Fermi velocity of TiMo (Cmmm) as a function of pressure

At which pressure does the Fermi velocity of TiMo (Cmmm) reach 4.56 ×10⁵ m/s, within 0.03 ×10⁵ m/s? We answer this with PBEsol+SOC calculations in FLEUR MaX-R8.1. The geometries used here were relaxed with PBE in a separate step. Runs are restricted to 0, 4, 8, 12 and 16 GPa, and no other settings can be requested.

We start at 16 GPa and obtain 4.87 ×10⁵ m/s. 8 GPa is tried next and gives 4.58 ×10⁵ m/s. It was the only direction left, because the first run used an extreme setting and its value was too high. With this result inside the tolerance, the search is complete.